# Search over biaxial strain in its plane for a target mean nearest-neighbour distance of VBrO (single layer)

We search for the biaxial strain in its plane that brings the mean nearest-neighbour distance of VBrO (single layer) to 2.1751 Å ± 0.0009 Å, using revPBE in SIESTA 5.4.2. Calculations are available only at 0, +1, +2 and +4 %.

A first calculation at 0 % returns 2.1693 Å.

Because stretching a crystal usually moves its atoms apart, a value that is too low points to +1 % as the next setting. That run gives 2.1757 Å.

With the result this close to 2.1751 Å, within the tolerance, no further runs are needed. The search took two runs.